The aim is to find the pressure that brings the longitudinal speed of sound of BN (wurtzite) to 16.43 km/s, to within 0.05 km/s. Each run is a calculation with PBEsol in VASP. Calculations are available only at 0, 4, 8 and 16 GPa.

The search begins at 8 GPa, which gives 16.33 km/s. As the value falls short of the target and the direction is not yet known, the next run is at 0 GPa. It gives 16.09 km/s.

The last step led away from the target, so 16 GPa, on the opposite side, comes next. It gives 16.56 km/s. Neither 8 GPa nor 16 GPa gives a result within the tolerance, even though they are neighbours and the target of 16.43 km/s lies between their results. The closer one is 8 GPa, at 16.33 km/s. A straight-line estimate puts the target at about 11.5 GPa.